Searching crystals that contain antimony for one with a wanted volume per atom

To find, among 12 crystals that contain antimony, the one with a volume per atom of 13.280 Å³, within 0.700 Å³, I calculated the candidates one by one using rev-vdW-DF2 in Quantum ESPRESSO. The mean atomic mass, which did not need calculating, is given for each candidate in the table below.

| candidate | mean atomic mass (u) |
|---|---|
| Bi3SbTe6 (R3m) | 151.4 |
| GaGe2SbS5 (P3m1) | 55.2 |
| Ga2SbBr (P-6m2) | 85.3 |
| SbAs3Te4Se2 (Pm) | 101.5 |
| ScGe2SbS5 (P3m1) | 52.5 |
| ScGeSbTe4 (R3m) | 107.1 |
| BSbN2 (Pmma) | 40.1 |
| Ge2Sb4Te7Se (Cm) | 114.6 |
| GaGe2SbTe5 (P3m1) | 108.3 |
| PtSbTe3 (R-3m) | 139.9 |
| InGe2SbS5 (P3m1) | 60.2 |
| Al2B4Sb3N3 (P3m1) | 42.0 |

The choice was guided by earlier results for crystals that contain antimony, where those with a higher mean atomic mass mostly also have a larger volume per atom. The search began with GaGe2SbTe5, at 28.283 Å³. To bring the value down, the next candidate needed a lower mean atomic mass, so I took BSbN2 (40.1 u), which gave 12.879 Å³. That makes this crystal the one being looked for, and the search stops here.